# Searching crystals of space group R-3m that contain oxygen for a wanted minimum direct gap

Which crystal should we pick? The candidates are 11 crystals of space group R-3m that contain oxygen. The goal is a minimum direct gap of 1.6 eV, within 0.1 eV. We compute the minimum direct gap of each candidate separately, with G0W0@PBE in VASP. The structures used here were not relaxed with the same method. They had been relaxed with PBEsol first. Below is the known mean atomic mass of each candidate.

```json
[
  {"candidate": "GaCuO2", "mean atomic mass (u)": 41.32},
  {"candidate": "Zr3SiO8", "mean atomic mass (u)": 35.81},
  {"candidate": "AgAu3O2", "mean atomic mass (u)": 121.80},
  {"candidate": "NaTlO2", "mean atomic mass (u)": 64.84},
  {"candidate": "Cu3AuO2", "mean atomic mass (u)": 69.93},
  {"candidate": "MgZnO2", "mean atomic mass (u)": 30.42},
  {"candidate": "InCuO2", "mean atomic mass (u)": 52.59},
  {"candidate": "ZrTiO4", "mean atomic mass (u)": 33.85},
  {"candidate": "Cs2O", "mean atomic mass (u)": 93.94},
  {"candidate": "AlCuO2", "mean atomic mass (u)": 30.63},
  {"candidate": "RbKSn2O3", "mean atomic mass (u)": 58.57}
]
```

Here a rule from crystals of space group R-3m that contain oxygen helps. As the mean atomic mass goes up, the minimum direct gap mostly goes down in these crystals. We choose accordingly. We start with AlCuO2. The result is 3.5 eV. Above the target, so the next candidate should have a higher mean atomic mass. Cu3AuO2, at 69.93 u, gives 0.9 eV. A linear estimate gives a mean atomic mass of about 59.35 u. We choose RbKSn2O3, whose mean atomic mass of 58.57 u is the closest remaining. The calculation gives 1.6 eV. That does it. RbKSn2O3 gives 1.6 eV and meets the target of 1.6 eV, after three runs.